In this example, the question is at which share of Cd replaced by Hg the lattice parameter a of MgZnCd2S4 (P3m1) reaches 4.0079 Å, within 0.0004 Å. To answer it, we run calculations with PBEsol in VASP 6.6.1. In this tutorial, the only settings we can run are 0, 33.3, 50, 83.3 and 100 %.

Starting at 50 %, the result is 4.0087 Å. Too high so far. One run is not enough to tell the direction, so the next calculation is at 0 %, giving 4.0024 Å. The runs at 0 % and 50 % enclose the target, so we try 33.3 % between them. The result is 4.0065 Å. Neighbouring settings 33.3 % and 50 % bracket the target of 4.0079 Å, yet neither comes within the tolerance, so no setting works here. Of the two, 50 % comes closest, giving 4.0087 Å. Drawing a straight line between the two results, we would reach the target at about 44 %.